Screening crystals of space group I-4m2 for a target minimum optical phonon frequency

The aim of this search is to find which of 10 crystals of space group I-4m2 has a minimum optical phonon frequency of 36 cm⁻¹, within 3 cm⁻¹. The minimum optical phonon frequency is calculated for one candidate at a time with WC in SIESTA 5.4.2. The table below gives the known mean atomic mass for every candidate.

| candidate | mean atomic mass (u) |
|---|---|
| Zn3TeS2 | 64.6 |
| MgZn2Se3 | 65.3 |
| Al2AgAsSe2 | 65.8 |
| Cd2HgTe3 | 134.7 |
| Sc2AgAsSe2 | 71.8 |
| SrGaCuP2 | 56.6 |
| Hg3TeS2 | 132.2 |
| CaGaCuP2 | 47.1 |
| HfGeO4 | 52.5 |
| In2AgAsSe2 | 95.1 |

Earlier results for crystals of space group I-4m2 show that those with a higher mean atomic mass mostly have a lower minimum optical phonon frequency, and this guides the choice of candidates.

The search started from In2AgAsSe2, for which the calculated minimum optical phonon frequency is 28 cm⁻¹.

Since the value falls short of the target, the next candidate was chosen with a lower mean atomic mass. This is Sc2AgAsSe2, at 71.8 u, and the result was 12 cm⁻¹.

Contrary to the guiding tendency, Sc2AgAsSe2 led away from the target, which suggests that factors other than mean atomic mass play a part. Further candidates are examined below. As the value is too low, the search moved to a lower mean atomic mass, taking SrGaCuP2 (56.6 u). The outcome was 73 cm⁻¹.

A linear estimate from the last two results suggests a mean atomic mass of roughly 65.8 u. The closest remaining candidate is Al2AgAsSe2, with 65.8 u, whose calculation yielded 37 cm⁻¹.

This identifies the crystal sought, and no further candidates need to be examined.